**Screening of crystals of space group R3m for a target Fermi velocity**

The 11 candidates are crystals of space group R3m, and the aim is a Fermi velocity of 3.6 ×10⁵ m/s within 0.1 ×10⁵ m/s. Calculations use PBE in VASP, one candidate per run.

Known in advance for all candidates is the mean atomic mass, given in the following table.

| candidate | mean atomic mass (u) |
|---|---|
| RuSnAs2 | 92 |
| TiMoHN | 40 |
| NbSiGeC | 51 |
| ZnRuBiP | 102 |
| CdRuBiP | 113 |
| HgRuBiP | 135 |
| AgRuSO | 64 |
| CrNiTe2 | 91 |
| TiAl2Ag | 52 |
| BaHfBiAs | 150 |
| LiTiO2 | 22 |

Previous results for crystals of space group R3m indicate that a higher mean atomic mass mostly comes with a higher Fermi velocity. Candidates were chosen with this in mind.

For HgRuBiP, taken first, the Fermi velocity is 4.8 ×10⁵ m/s. The value lies above the target. A lower mean atomic mass is therefore sought, and CrNiTe2, at 91 u, gives 3.6 ×10⁵ m/s. This crystal meets the target. The search was completed in two runs.